## Screening of crystals of space group R3 for volume per atom

Which of 10 crystals of space group R3 has a volume per atom of 11.748 Å³, within 0.400 Å³? To answer this, the volume per atom is calculated for one candidate at a time with PBE in CP2K 2026.2.

For all candidates, the mean atomic mass is known already, as listed here.

```
candidate	mean atomic mass (u)
ZrTiZn2O6	36.58
LuGaIn2O6	57.03
AlIn2N3	49.77
AlGaIn2S6	51.87
AlGa7As6P2	64.16
KLiTa2O6	50.39
LiTaNbHO6	37.78
Sc2GaInO6	37.04
AlGa7As6N2	62.04
Y3GaO6	43.24
```

Earlier results for crystals of space group R3 show that those with a higher mean atomic mass mostly have a larger volume per atom, and this guides the choice.

As a starting point, AlGa7As6N2 is calculated, giving a volume per atom of 18.923 Å³.

The value is above the target. Moving to a lower mean atomic mass, the search turns to Y3GaO6 (43.24 u), which gives 13.451 Å³.

From a straight line through the two latest points, a mean atomic mass of about 37.39 u is expected to meet the target. Next comes Sc2GaInO6, whose mean atomic mass of 37.04 u is the closest available, with a result of 11.858 Å³.

This crystal is therefore the one sought, and the search ends.